Search among indium-doped crystals for a target change in volume per atom

A crystal with a change in volume per atom of 1.110 %, to within 0.070 %, is to be found among 13 indium-doped crystals. Each candidate is calculated in turn with PBEsol in VASP.

For each candidate, the distance to the site's neighbours had already been calculated. These values are collected in the table below.

```
candidate   crystal structure                                                             defect  mean distance to neighbours (Å)
Sr2HfSnO6                I4/m                                         In-doped, cell of 40 atoms                           2.1237
Ge3TeSeS                 P3m1                                         In-doped, cell of 24 atoms                           2.8540
LaAu2Si2               I4/mmm  In-doped, −1% biaxial strain in the (001) plane, cell of 25 atoms                           2.6903
ZnAl2SnO6               P-3m1                                         In-doped, cell of 40 atoms                           2.0544
AlSb              zinc blende                                         In-doped, cell of 32 atoms                           2.7960
Zn2CdS3                  P3m1                                         In-doped, cell of 36 atoms                           2.5413
RbSn2P3O12                R-3                                         In-doped, cell of 36 atoms                           2.1305
Be3CdO4                    Pm                                         In-doped, cell of 32 atoms                           2.1759
GeSn3O8                  Cmmm                                         In-doped, cell of 24 atoms                           2.1408
Ga6As5P                  P3m1                                         In-doped, cell of 36 atoms                           2.5643
Mg2Cd3Ag3               P-6m2                                         In-doped, cell of 24 atoms                           2.9940
Tl                        hcp                                         In-doped, cell of 36 atoms                           3.4172
Ba2ZrNbO6              P4/mmm                                         In-doped, cell of 40 atoms                           2.9845
```

Among indium-doped crystals, a larger distance to the site's neighbours has mostly been found together with a smaller change in volume per atom in earlier results, and the selection was guided accordingly.

The first candidate is In-doped Zn2CdS3, and its change in volume per atom comes out as 0.950 %. The last value lies below the target. Moving to a smaller distance to the site's neighbours, In-doped GeSn3O8 (2.1408 Å) is calculated, and 1.359 % is obtained. Since the value is too high, a candidate with a larger distance to the site's neighbours is chosen. In-doped Be3CdO4 (2.1759 Å) gives 1.127 %. The target of 1.110 % is matched within the tolerance by this crystal, and the search was closed after three runs.